Calculations with PBE in the unnamed plane-wave code are used to find out at which share of S replaced by Se the mean nearest-neighbour distance of NiPS3 (single layer) equals 2.296 Å, to within 0.008 Å. Only the settings 0, 33.3, 66.7, 83.3 and 100 % can be computed.

The starting point is 33.3 %, and the result there is 2.171 Å. The value is too low. Since one run alone does not tell which direction raises it, a second run follows at 83.3 %, giving 2.242 Å. This is closer, but the target has not yet been reached. The next run continues in the same direction, at 100 %, and gives 2.296 Å. This result is within the tolerance, so the search ends here.